### Ba3B2As4 (P2_12_12_1): mean nearest-neighbour distance controlled by biaxial strain in the (010) plane

At which biaxial strain in the (010) plane does Ba3B2As4 (P2_12_12_1) attain a mean nearest-neighbour distance of 2.3557 Å, to within 0.0010 Å? This was determined from SevenNet-l3i5+D3(BJ) calculations performed with SevenNet 0.13.0. Calculations are available only at the following settings: -2, -1, 0, +1 and +2 %.

The search started at 0 % with a result of 2.3413 Å. It is known that stretching a crystal usually moves its atoms apart. As the value so far was too low, the search moved to +1 %, where the result was 2.3481 Å.

The straight line through the last two points meets the target at roughly +2.1 %. We therefore ran +2 %, the nearest available setting, and obtained 2.3551 Å. The result is within the tolerance, so no further runs were required.

The complete set of runs is given in the following table, ordered as they were performed.

```
strain (%)  mean nearest-neighbour distance (Å)
0                                        2.3413
1                                        2.3481
2                                        2.3551
```